## A scan over the share of Zn replaced by Cd to reach a wanted lattice parameter c for ZnSe (P6_222)

Our aim is a lattice parameter c of 9.40 Å for ZnSe (P6_222), within 0.05 Å. The setting to vary is the share of Zn replaced by Cd, and each run is a PBEsol calculation in the unnamed plane-wave code. Runs can be done at 0, 33.3, 66.7, 83.3 and 100 %, but not at any setting in between or beyond.

The first run, at 0 %, gives 8.97 Å.
The value from the first run, taken at one end of the settings, is too low. Settings on one side are all that is left to try. Next comes 33.3 %, giving 9.24 Å.
A straight line through the last two runs reaches the target at about 53 %. The nearest available setting is 66.7 %, which gives 9.50 Å.
None of the available settings works. The target of 9.40 Å falls between the results for the neighbours 33.3 % and 66.7 %, and both miss by more than the tolerance. Of the two, 66.7 % comes closest with 9.50 Å. A straight line between the results suggests about 54 %.